# MoSiC2 (P-4m2): adjusting pressure to reach a set lattice parameter a

Runs with r2SCAN in VASP 6.6.1 search for the pressure that brings the lattice parameter a of MoSiC2 (P-4m2) to 3.1171 Å, within 0.0020 Å. The available settings are 0, 2.5, 5 and 7.5 GPa, and nothing in between can be run.

Starting at 0 GPa yields 3.1318 Å. Because pressure usually shortens the lattice parameters, a value that is too high calls for a move toward 2.5 GPa. There the result is 3.1172 Å. Close enough to 3.1171 Å. The search stops after two runs.